Finding the biaxial strain in the (0001) plane that gives ZnGeO3 (R-3) a desired mean nearest-neighbour distance

We want to find the biaxial strain in the (0001) plane at which ZnGeO3 (R-3) has a mean nearest-neighbour distance of 1.939 Å, to within 0.003 Å, using PET-OMat-S calculations in UPET. Calculations are available only at the following settings: -2.4, -1.2, 0, +1.2 and +2.4 %.

The first run, at 0 %, gives 1.925 Å.
The value so far is too low. Since stretching a crystal usually moves its atoms apart, the next setting to try is +1.2 %, which gives 1.938 Å.
This is within the tolerance, so the search ends here after two runs.